Using PBEsol in VASP 6.6.1, I search for the share of Pt replaced by Ag at which the density of Pt (fcc) equals 21.8 g/cm³, within 0.5 g/cm³. For this question, I am limited to 0, 25, 50, 75 and 100 %.

A run at 75 % comes first, and it yields 13.4 g/cm³. That is too low, and a single run does not tell me which way to go, so I make a second run at 100 %. It gives 10.8 g/cm³. That moved the value away from the target, so I turn around and go to 50 %, which gives 16.0 g/cm³.

I am moving the right way but have not arrived yet. The next run, at 25 %, gives 18.8 g/cm³. The direction was right and the step too small. At 0 %, further on, the value is 21.6 g/cm³. That is close enough to the target of 21.8 g/cm³, and I stop after five runs.